**Finding the biaxial strain in the (0001) plane that gives Li2TaOsO6 (R3) a chosen volume per atom**

At which biaxial strain in the (0001) plane does the volume per atom of Li2TaOsO6 (R3) reach 10.45 Å³, to within 0.03 Å³? Calculations with PBE in VASP 6.6.1 are used to find out. Calculations can be run only at the following settings: -2.4, -1.2, 0, +1.2 and +2.4 %.

We begin at 0 %, which gives 10.59 Å³. As things stand the result is too high. We know that stretching a crystal usually gives it more volume, and this points towards -2.4 %. That setting gives 10.29 Å³. A straight line through the last two runs reaches the target at about -1.1 %. The nearest available setting is -1.2 %, which gives 10.44 Å³. That is close enough to the target to count, and the search ends here.